For WS2 (single layer), the aim is a density of states near the Fermi level of 0.34 states/eV per atom within 0.01 states/eV per atom, reached by varying the strain along a shortest lattice vector under uniaxial stress. The runs use PBEsol in GPAW. Runs can be carried out at 0, +1.5, +3 and +6 %, and at no other setting.

Starting at 0 %, the calculation returns 0.24 states/eV per atom.

The value from the first run, made at the end of the available range, is too low. The search accordingly moves to the settings that remain on one side, beginning with +1.5 %, which gives 0.25 states/eV per atom.

The value moved toward the target without reaching it, and the search continues further at +6 %, which gives 0.34 states/eV per atom.

With the result inside the tolerance, the search is complete after three runs.